## Finding the pressure that gives Mg2Pb (antifluorite) the lattice parameter a we want

At which pressure does Mg2Pb (antifluorite) reach a lattice parameter a of 6.64 Å, within 0.02 Å? We answer that by running PBEsol calculations in GPAW 26.7.0. Keep in mind that the choices are 0, 2, 4 and 8 GPa. We can't do a run at any other setting.

First try: 0 GPa, which gives 6.82 Å. So far the result is too high. The physics helps here: pressure usually shortens the lattice parameters. Following that, we pick 2 GPa, which comes out at 6.72 Å. A straight line through the last two runs hits the target at about 3.6 GPa. The nearest setting we can use is 4 GPa, which gives 6.63 Å. This is close enough to 6.64 Å, within the tolerance, so the search is done after three runs.